**Searching among crystals of space group P6_3/mmc for a target maximum zone-centre phonon frequency without LO shift**

Here the search runs over 10 crystals of space group P6_3/mmc, seeking a maximum zone-centre phonon frequency without LO shift of 130 cm⁻¹ within 10 cm⁻¹. We compute one candidate at a time, with PBE in VASP.

We already have the bulk modulus for each candidate from previous calculations:

| candidate | bulk modulus (GPa) |
|---|---|
| LiBeBi | 33.58 |
| AlInTe3 | 42.02 |
| CuInS2 | 57.61 |
| Zn2In2O5 | 132.59 |
| Mg2In2O5 | 126.59 |
| LiBeSb | 38.29 |
| NaHgSb | 22.92 |
| Hf2SN2 | 170.66 |
| GaInO3 | 167.36 |
| Nb2BP | 207.93 |

The choice is guided by what earlier results show for crystals of space group P6_3/mmc, namely that a higher bulk modulus mostly comes with a higher maximum zone-centre phonon frequency without LO shift.

For the first candidate, Zn2In2O5, the calculation gives 649 cm⁻¹. The result lies above the target. We therefore move to LiBeBi, with a lower bulk modulus of 33.58 GPa, and obtain 496 cm⁻¹. That is too high, so next we take a crystal with a lower bulk modulus: NaHgSb, whose bulk modulus is 22.92 GPa. It gives 131 cm⁻¹. The result for NaHgSb, 131 cm⁻¹, lies within the tolerance, so we stop here.